# Finding the biaxial strain in the (010) plane that gives Ta2W3 (Fmmm) a target density

At which biaxial strain in the (010) plane does the density of Ta2W3 (Fmmm) reach 17.65 g/cm³, within 0.02 g/cm³? Calculations with SevenNet-0 in SevenNet 0.13.0 answer this. Calculations are available only at the following settings: -1.2, 0, +1.2 and +2.4 %.

We start at 0 % and obtain 17.94 g/cm³. The value so far is too high. Since stretching a crystal usually lowers its density, the next run moves to +1.2 %, which gives 17.80 g/cm³. Drawing a straight line through the last two results puts the target near +2.5 %. At the nearest setting, +2.4 %, the result is 17.66 g/cm³. With this value inside the tolerance, no further runs are needed.